At which thickness of a film with (100) faces does the electron affinity of HfO2 (P4_2/nmc) reach 2.03 eV, within 0.02 eV? PBE calculations in CP2K 2026.2 answer this. Geometries come from an earlier relaxation with PBEsol. Only 3.6, 5.3, 7.1 and 8.9 Å are available as settings for the runs.

A first calculation at 8.9 Å yields 1.68 eV. The first run used an end setting of the range and its result was too low, so only settings on one side remain. The next is 5.3 Å, which gives 1.94 eV. The change helped but was not enough. At 3.6 Å, further along, the result is 2.04 eV. That meets the target 2.03 eV within the tolerance. Search complete after three runs.